The aim was to find the biaxial strain in the (001) plane at which the volume per atom of Sc2AlN3 (Immm) reached 10.64 Å³, within 0.01 Å³. This was done with MS2 calculations in VASP. Runs could be performed only at -0.5, 0, +0.5 and +1 %.

A first run was made at +0.5 % and gave 10.56 Å³.

The result up to this point had been too low. As stretching a crystal usually gives it more volume, +1 % lay on the side that should correct this, and it gave 10.64 Å³.

That value was close enough to 10.64 Å³, and no further runs were made. In total the search took two runs.